Suppose a Debye temperature of 624 K is required, within 20 K. Which of 16 crystals that contain germanium provides it? We calculate candidates one at a time, using UPET with PET-OMAD-S.

The mean nearest-neighbour distance of each candidate is known from earlier calculations and is listed in the table below.

| candidate | mean nearest-neighbour distance (Å) |
|---|---|
| Si4GeSn2C5 (Pm) | 1.991 |
| MgZnGe2O6 (R3) | 1.902 |
| CaInGe (P-62m) | 2.897 |
| Zn4Si3GeN8 (P-4) | 1.830 |
| La3Ge2N3O4 (I-4m2) | 2.105 |
| Mg2Ge (Pnma) | 2.706 |
| Ti3TaSi2Ge2 (Pmmm) | 2.590 |
| Mg2SiGeN4 (Pc) | 1.859 |
| Ba5Ge3H (I4/mcm) | 2.814 |
| SiGe3O8 (Immm) | 1.831 |
| SiGePbC (R3m) | 2.110 |
| Si3Ge9Sn4 (P3m1) | 2.484 |
| IrMoGe2 (P2_1) | 2.489 |
| BaSr2Al3Ge3H3 (R3) | 2.130 |
| VW2Si4Ge2 (C2/m) | 2.579 |
| GeSnSe4 (I-4) | 2.404 |

To guide the choice, we use a trend from earlier results for crystals that contain germanium: those with a larger mean nearest-neighbour distance mostly have a lower Debye temperature.

Starting with IrMoGe2, the calculation gives a Debye temperature of 334 K. As the value falls short of the target, the next candidate should have a smaller mean nearest-neighbour distance. This is Si4GeSn2C5, at 1.991 Å, which gives 633 K. With this crystal the search ends after two runs.